Tuning the lattice parameter a of CsRbSr2I6 (P4/mmm) by pressure

This search determines the pressure that gives CsRbSr2I6 (P4/mmm) a lattice parameter a of 6.11 Å within 0.02 Å. Each run is a PBEsol calculation in GPAW 26.7.0. No runs can be made at settings other than 0, 1, 2 and 4 GPa.

The initial run is at 0 GPa. It gives 6.33 Å. The value so far is too high. Since pressure usually shortens the lattice parameters, the next setting is 1 GPa, which gives 6.21 Å. The linear estimate from the last two runs is about 1.8 GPa. The closest setting that can be run is 2 GPa, and it gives 6.11 Å. This is within the tolerance, and the search ends here.